Here 12 crystals that contain tin are screened for a bulk modulus of 50.65 GPa, within 8.00 GPa. The bulk modulus of each candidate is computed separately with PBEsol in Quantum ESPRESSO.

Earlier calculations give the mean nearest-neighbour distance of every candidate. These values are collected in the table below.

| candidate | structure | mean nearest-neighbour distance (Å) |
|---|---|---|
| HfSnO3 | cubic perovskite | 2.2224 |
| Ca3SnSe | Pm-3m | 2.9170 |
| ZrSn3C4 | P-43m | 2.1811 |
| Si3Sn | R3m | 2.4102 |
| HfNi2Sn | Heusler | 2.6840 |
| V3Sn | Pm-3n | 2.5216 |
| Si5Sn | P3m1 | 2.3826 |
| Sn3N4 | P6_3/m | 2.0296 |
| Si2GeSnO8 | Cmmm | 1.8246 |
| La3Sn | Cu3Au type | 3.4965 |
| HfSi2SnO8 | Immm | 1.8424 |
| SnPbTe2 | P4/mmm | 3.1756 |

Earlier results for crystals that contain tin show that those with a larger mean nearest-neighbour distance mostly have a lower bulk modulus. This guides the choice of candidates.

The first candidate is ZrSn3C4. Its bulk modulus comes out as 136.99 GPa. Since the result is too high, HfNi2Sn is chosen next for its larger mean nearest-neighbour distance of 2.6840 Å. It yields 171.79 GPa. The result for HfNi2Sn moved away from the target, against the rule of thumb. The mean nearest-neighbour distance is therefore not all that counts. Since the result is too high, La3Sn is chosen next for its larger mean nearest-neighbour distance of 3.4965 Å. It yields 48.58 GPa. This value is within the tolerance. The search thus ends after three runs with this crystal.